This record follows a search for the biaxial strain in its plane that brings the mean nearest-neighbour distance of Sb4Se3S3 (single layer) to 2.5864 Å, within 0.0005 Å. All runs used PBE in GPAW 26.7.0. Calculations are available only at the following settings: -1, 0, +1 and +2 %.

At 0 %, the first run gives 2.5878 Å.

At this point the result is too high. It is known that stretching a crystal usually moves its atoms apart. The search therefore continues with -1 %, and the value becomes 2.5852 Å. The target of 2.5864 Å lies between the results for -1 % and 0 %, two neighbouring settings, and neither comes close enough. The best available is -1 % at 2.5852 Å. Interpolating linearly between them puts the target at roughly -0.5 %.